This search covered 14 crystals of two elements and sought a Fermi velocity of 8.77 ×10⁵ m/s, within 0.30 ×10⁵ m/s. Each candidate was calculated individually with PBE using Quantum ESPRESSO.

Prior calculations supplied the volume per atom for the candidates, which is tabulated as follows.

```
candidate           volume per atom (Å³)
PtW (Pmma)                          15.5
CoCu (P4/nmm)                       11.4
ZrHf (CsCl type)                    22.5
LaBi3 (Cu3Au type)                  31.7
Ni3Sn (Fm-3m)                       13.1
ZnCd (WC type)                      19.0
LiHg (WC type)                      20.6
Li3Ag (Fm-3m)                       16.9
GaIn (R-3m)                         23.4
AlAg (P4/nmm)                       17.0
MnZn3 (R-3m)                        14.2
TiH2 (fluorite)                      7.2
CoSi2 (fluorite)                    12.8
HfTa (P4/mmm)                       20.4
```

Among crystals of two elements, a larger volume per atom had mostly gone with a higher Fermi velocity in earlier results, and this was used to select the next candidate.

The calculation for GaIn, the first candidate, yielded 13.37 ×10⁵ m/s. To lower the result, we selected PtW, whose volume per atom of 15.5 Å³ was smaller, and obtained 3.90 ×10⁵ m/s. A straight line through the last two results placed the target at a volume per atom of about 19.6 Å³. Of the remaining candidates, ZnCd came closest, with 19.0 Å³, and gave 12.00 ×10⁵ m/s. The last two results, joined by a straight line, pointed to a volume per atom of about 17.6 Å³. Among those left, AlAg was closest at 17.0 Å³, and it gave 8.90 ×10⁵ m/s. This value fell within the tolerance, so the crystal was accepted and the search was concluded.